This memo sets out a search for the pressure giving CaSe (rock salt) a Debye temperature of 348 K within 1 K, using PET-OMAD-S calculations in UPET 0.3.1. The settings that can be calculated are 0, 1, 2 and 4 GPa. Values in between cannot be run.

Starting at 0 GPa, the value obtained is 323 K. Because the first setting was at the edge of the range and its value was too low, the remaining settings all lie in one direction. 1 GPa follows and returns 329 K. On a linear estimate the target lies at roughly 4.2 GPa, so the next run was at 4 GPa. It gives 347 K. That is close enough to the target, and the search stops at this point.